Calculations with PBEsol in Quantum ESPRESSO 7.5 are used to locate the biaxial strain in the (110) plane at which the density of Ba3Mo2O7 (I4/mmm) reaches 7.093 g/cm³ to within 0.010 g/cm³. Runs are limited to -3, -2, -1 and 0 %, and no intermediate settings are available.

A first calculation is made at −1 % and gives 7.005 g/cm³.

Physically, stretching a crystal usually lowers its density. As the value so far is too low, the next run was made with −3 %, which yields 7.180 g/cm³.

The last two results define a straight line that meets the target at about −2.0 %. At −2 %, the nearest setting available, the value is 7.092 g/cm³.

This agrees with the target of 7.093 g/cm³ within the tolerance, and the search ends after three runs.